The aim is to find the pressure at which the entropy at 298 K of ZnCu (CsCl type) reaches 34.7 J/(K·mol of atoms), within 0.1 J/(K·mol of atoms). Calculations with PBEsol in Quantum ESPRESSO answer this. Runs were possible only at the settings 0, 2.5, 5 and 10 GPa.

Run one is at 2.5 GPa, with a result of 35.0 J/(K·mol of atoms). The target is lower than this. A second point at 10 GPa is taken to find the direction. It returns 32.9 J/(K·mol of atoms). The runs at 2.5 GPa and 10 GPa lie on opposite sides of the target. The next setting, 5 GPa, lies between them. It yields 34.3 J/(K·mol of atoms). Neither 2.5 GPa nor 5 GPa gives a result within the tolerance. Their results lie on opposite sides of the target of 34.7 J/(K·mol of atoms). The closest value is 35.0 J/(K·mol of atoms), from 2.5 GPa. Linear interpolation between them gives approximately 3.6 GPa.

The runs described above are summarised here in the order in which they were performed.

| pressure (GPa) | entropy at 298 K (J/(K·mol of atoms)) |
|---|---|
| 2.5 | 35.0 |
| 10 | 32.9 |
| 5 | 34.3 |